Picking from crystals that contain manganese by volume per atom

I look for a volume per atom of 13.355 Å³, within 0.300 Å³, among 12 crystals that contain manganese. The calculations are done with PET-OMat-S in UPET, one crystal at a time.

For every candidate the mean atomic mass is known in advance, as the following table shows.

```
candidate     structure  mean atomic mass (u)
MnFeAs           P4/nmm                  61.9
La3MnAl2O9       P4/mmm                  44.6
MnZnSe2            P3m1                  69.6
Mn4AlInB4          Cmmm                  40.5
MnFeNi4Pt2       I4/mmm                  92.0
MnCrAlSb           P2_1                  63.9
Hf3Mn            P4/mmm                 147.6
NaLiMgMn3O8         R3m                  24.8
Mn2NiAg          P4/mmm                  69.1
MnFe6Co          P4/mmm                  56.1
MnFeCoSn          F-43m                  72.1
Mn4Fe3Pd3Pt2       P2/m                  91.4
```

Earlier results for crystals that contain manganese show that those with a higher mean atomic mass mostly have a larger volume per atom. I use this to guide my choice.

1. For Mn4Fe3Pd3Pt2, the first candidate, I find 14.055 Å³.
2. Since the value lies above the target, I choose a crystal with a lower mean atomic mass. This is MnFeCoSn (72.1 u), which gives 13.250 Å³.

That meets the target 13.355 Å³ within the tolerance, so the search ends with this crystal.